Among 13 crystals that contain lead, I searched for the one whose formation energy is -1.482 eV/atom, with a tolerance of 0.100 eV/atom. I calculated the formation energy for each candidate in turn using PBE in the unnamed code.

From earlier calculations, I already knew the volume per atom of each candidate. These values are listed here:

\begin{tabular}{lrr}
\hline
candidate & structure & volume per atom (Å³) \\
\hline
CdPb2TeSe2 & Immm & 29.5 \\
Hf2Pb2P3Cl3 & P-6m2 & 23.1 \\
TaAlPb2O6 & Fm-3m & 12.4 \\
CaZr2PbO6 & Cmmm & 14.0 \\
SrSc4PbO8 & Amm2 & 13.1 \\
Hf2Pb2N3F3 & Pmmm & 15.2 \\
SrNb2PbO6 & I-42m & 13.5 \\
TaAlPb2O6 & Amm2 & 12.6 \\
NbAlPb2O6 & I4mm & 12.4 \\
Ru2SnPbO6 & P4/mmm & 12.6 \\
SiGe3Sn6Pb2 & C2 & 32.8 \\
Sn3PbO8 & Cmmm & 13.1 \\
SiSn2Pb5 & R3m & 38.9 \\
\hline
\end{tabular}

My choice was guided by a trend in earlier results for crystals that contain lead: those with a larger volume per atom mostly also have a higher formation energy.

My first calculation was for CaZr2PbO6, with a result of -2.827 eV/atom. Because the result was too low, I looked for a larger volume per atom and chose Hf2Pb2P3Cl3 at 23.1 Å³. I got -0.596 eV/atom. To bring the result down, I went to Hf2Pb2N3F3, which has a smaller volume per atom (15.2 Å³). Its result was -1.493 eV/atom. That meets the target of -1.482 eV/atom within the tolerance, so this is the crystal I wanted, found after three runs.